Searching among point defects in crystals that contain nitrogen for a wanted substitution energy

The task is to pick, from 11 point defects in crystals that contain nitrogen, the one whose substitution energy is 3.9 eV within 0.1 eV. We work through the candidates one by one, using MACE-MPA-0 in MACE 0.3.16. Here is the change in volume per atom for each candidate, as found in earlier calculations.

| candidate | crystal structure | defect | change in volume (%) |
|---|---|---|---|
| Al5InN6 | P3m1 | C-doped, cell of 48 atoms | 0.352 |
| AlN | wurtzite | Cl-doped, cell of 72 atoms | 2.241 |
| Ti2AlN | P6_3/mmc | C-doped, cell of 32 atoms | 0.533 |
| Hf2TiVN4 | P2/m | Sn-doped, cell of 32 atoms | 2.458 |
| Ti3Si3N8 | P-6 | Sb-doped, cell of 28 atoms | 1.681 |
| AlCuSi2N4 | I-4 | In-doped, cell of 32 atoms | 2.752 |
| B6PN5 | Cm | C-doped, cell of 36 atoms | 1.208 |
| NaPN2 | I-42d | Sb-doped, cell of 32 atoms | 6.090 |
| HfTaNb4N6 | Amm2 | P-doped, cell of 24 atoms | 3.510 |
| Al6P5N | P31m | C-doped, cell of 36 atoms | −2.912 |
| YScInN3 | Imm2 | Ti-doped, cell of 30 atoms | −2.398 |

Earlier results for point defects in crystals that contain nitrogen show that those with a larger change in volume per atom mostly have a higher substitution energy. We can use this to guide our choice.

First up is In-doped AlCuSi2N4, for which we obtain 3.1 eV. Since the value falls short, we look for a larger change in volume per atom. P-doped HfTaNb4N6 has 3.510 %, and its result is 2.8 eV. Against our expectation, P-doped HfTaNb4N6 gives a result further from the target. Clearly more than the change in volume per atom matters here, and we carry on. To bring the value up toward the target, we try Sb-doped NaPN2, with a larger change in volume per atom of 6.090 %. The result is 3.9 eV. This is within the tolerance of the target, so this crystal is the one we were looking for.